Adjusting share of S replaced by Se to reach a target volume per atom in YAuS2 (P3m1)

Calculations at the PBE level in the unnamed code are used here to find at which share of S replaced by Se the volume per atom of YAuS2 (P3m1) equals 27.89 Å³, within 0.20 Å³. The available settings are 0, 16.7, 66.7, 83.3 and 100 %, and runs at settings in between are not possible.

The first run, at 16.7 %, gives 25.17 Å³. Next comes 66.7 %, because the value is too low and one run alone does not tell which way to go. This gives 26.67 Å³. The last change moved toward the target without reaching it, and 83.3 %, further on, gives 27.27 Å³. Not far enough yet. Continuing in the same direction to 100 % gives 27.87 Å³. That is close enough to 27.89 Å³, and the search stops after four runs.

All of the runs mentioned above appear in the following table, in the order they were carried out.

```
share replaced (%)	volume per atom (Å³)
16.7	25.17
66.7	26.67
83.3	27.27
100	27.87
```